# Looking for the right bulk modulus among crystals that contain phosphorus

The search is for one of 9 crystals that contain phosphorus with a bulk modulus of 102.64 GPa, give or take 3.00 GPa. Each candidate is calculated in turn with LDA in SIESTA.

The mean nearest-neighbour distance of every candidate is known from previous calculations. Here they are:

| candidate | mean nearest-neighbour distance (Å) |
|---|---|
| Mg2PI (P3m1) | 2.5393 |
| GaAlP2 (P3m1) | 2.3510 |
| Ga2InAs2P (P3m1) | 2.4518 |
| InP (NiAs type) | 2.7402 |
| B2PN (R3m) | 1.6757 |
| GaInP2 (R3m) | 2.3944 |
| CsNa2P (Heusler) | 3.2050 |
| In3CuP2Te2 (P-4m2) | 2.5399 |
| Mg2ZnAsP (P3m1) | 2.5602 |

For crystals that contain phosphorus, earlier results show that mean nearest-neighbour distance and bulk modulus tend to move in opposite directions: a larger mean nearest-neighbour distance mostly means a lower bulk modulus. We use this to pick the next candidate.

In3CuP2Te2 goes first, and its bulk modulus comes out at 63.49 GPa. That falls short of the target, which points to a smaller mean nearest-neighbour distance. The choice is GaAlP2, with a mean nearest-neighbour distance of 2.3510 Å, and it comes out at 86.65 GPa. The result is below the target, so we turn to a crystal with a smaller mean nearest-neighbour distance, namely B2PN (R3m) (1.6757 Å), which gives 226.72 GPa. The trail ends here without a match. The pattern in the data points to a mean nearest-neighbour distance somewhere between 1.6757 Å and 2.3510 Å, but no candidate that is still untested lies in that range. Of the crystals we did try, GaAlP2 came nearest, with 86.65 GPa.